The task is to find the biaxial strain in the (110) plane at which the minimum direct gap of SiO2 (I-42d) reaches 7.31 eV, within 0.02 eV. We answer this with HSE06 calculations in VASP 6.6.1. Runs can only be done at the following settings: 0, +1.5, +3 and +4.5 %.

The first setting is 0 %, which gives 7.59 eV. The first run used the setting at one end of the range, and its result was already too high. That leaves only the settings on one side, so the next run uses +1.5 %, which gives 7.45 eV. Drawing a straight line through the last two results, the target lies near +3.0 %. The nearest available setting, +3 %, gives 7.30 eV. The result lies within the tolerance, which completes the search.